**Search among crystals of space group Cm for a target effective electron mass**

The aim is to find, among 8 crystals of space group Cm, one with an effective electron mass of 0.069 mₑ, within 0.009 mₑ. Candidates are calculated one at a time with PBEsol in the unnamed code.

Each candidate's minimum direct gap, known from earlier calculations, is given in the following table.

```
candidate   minimum direct gap (eV)
ScAl2GaO6                       4.0
ZnCd2Hg2S5                      0.4
Y3ScGa2N6                       1.7
AlIn3AsP3                       0.9
Ga6SbAsP4                       0.7
SnPI                            0.5
Ga3AlN4                         2.4
Ga5BP6                          1.5
```

Among crystals of space group Cm, a larger minimum direct gap has mostly gone with a larger effective electron mass in earlier results. The search uses this as a guide.

The first candidate is Ga5BP6, with an effective electron mass of 0.306 mₑ.

ZnCd2Hg2S5 follows, as its minimum direct gap of 0.4 eV is smaller and the last result was too high. The result is 0.062 mₑ.

With the target of 0.069 mₑ met within the tolerance, this crystal is the one that was looked for.